Finding a crystal with a given transverse speed of sound among crystals of space group P3m1

The target is a transverse speed of sound of 3.05 km/s, with a tolerance of 0.10 km/s. There are 17 crystals of space group P3m1 to choose from. We calculate them one at a time, with PET-MAD-S 1.6 in UPET 0.3.1.

The mean atomic mass does not need to be calculated. The table below gives it for every candidate.

\begin{tabular}{lr}
\hline
candidate & mean atomic mass (u) \\
\hline
Al2CuAu & 79 \\
Cd6Se5S & 92 \\
HfTi2CN2 & 52 \\
Al5In3P8 & 45 \\
Ti2AlRu & 56 \\
La2InAu2Ge & 143 \\
YAlN2 & 36 \\
GePbC2 & 76 \\
Al2InSbP2 & 59 \\
Hf2TaNbN4 & 86 \\
ZrWC & 96 \\
TaNb2VN4 & 59 \\
Si5SnC6 & 28 \\
SiSnPb & 118 \\
Ga3AsPN & 55 \\
MgZn5Se3S3 & 57 \\
Al3Ga3AsN5 & 36 \\
\hline
\end{tabular}

Earlier results for crystals of space group P3m1 show a trend. Those with a higher mean atomic mass mostly have a lower transverse speed of sound. We use this to guide our choice.

The first candidate is Al5In3P8. Its transverse speed of sound comes out as 3.43 km/s. The target is lower than this. We move to a crystal with a higher mean atomic mass. That is Ga3AsPN, at 55 u. The result is 3.12 km/s. So this crystal matches the target of 3.05 km/s. We can stop the search now.